## Mean nearest-neighbour distance of Mg3P2 (Pn-3m) as a function of share of P replaced by As

Calculations with PW91 in GPAW were used to determine the share of P replaced by As at which the mean nearest-neighbour distance of Mg3P2 (Pn-3m) reaches 2.616 Å, within 0.003 Å. No settings other than 0, 25, 50, 75 and 100 % were considered in the calculations.

A first run is made at 25 %. It gives 2.609 Å. This is too low, and the direction cannot be told from one run, so a second run is made at 75 %, giving 2.633 Å. A linear estimate through the last two results gives about 40 %. The closest available setting, 50 %, is used next and yields 2.622 Å. The closest result, 2.622 Å, was obtained with 50 %, but it lies outside the tolerance, as does the result for the other neighbouring setting. Of the two settings, 25 % and 50 %, neither reaches 2.616 Å, which lies between their results. Linear interpolation gives about 38 %.